Which of 10 films with (11-20) faces has an ionisation energy of 5.79 eV, within 0.05 eV? We calculate the ionisation energy with PBEsol in PySCF 2.15.1, one candidate at a time. For the structure relaxation, PBE was used, which is not the method behind the values shown here.

The band gap of each candidate is known from earlier calculations and is listed below.

| candidate | crystal structure | film | band gap (eV) |
|---|---|---|---|
| La2Se2S(11-20) | P-6m2 | 4.6 Å | 0.881 |
| Si3Sn(11-20) | R3m | 6.1 Å, H-capped | 1.413 |
| AlIn4Sb3As2(11-20) | R3m | 6.8 Å | 0.259 |
| Hg3TeSeS(11-20) | P3m1 | 8.9 Å | 0.713 |
| Cd2SeS(11-20) | P3m1 | 8.6 Å | 1.665 |
| SnPb2TeS2(11-20) | P3m1 | 4.3 Å | 1.286 |
| Pb3SeS2(11-20) | P-3m1 | 8.6 Å | 1.241 |
| Sn2Pb3Se3S2(11-20) | R-3m | 4.3 Å | 1.383 |
| K5BrCl4(11-20) | R-3m | 9.1 Å | 3.998 |
| CdHgS2(11-20) | R3m | 4.2 Å | 1.691 |

We can narrow the search with a trend seen in earlier results for films with (11-20) faces: those with a larger band gap mostly also have a higher ionisation energy.

First, we calculate AlIn4Sb3As2(11-20). The result is 4.82 eV. That is too low. Moving to a larger band gap, we take CdHgS2(11-20), whose band gap is 1.691 eV. Its result is 5.78 eV. Since this is close enough to 5.79 eV, we have found the crystal and stop here after two runs.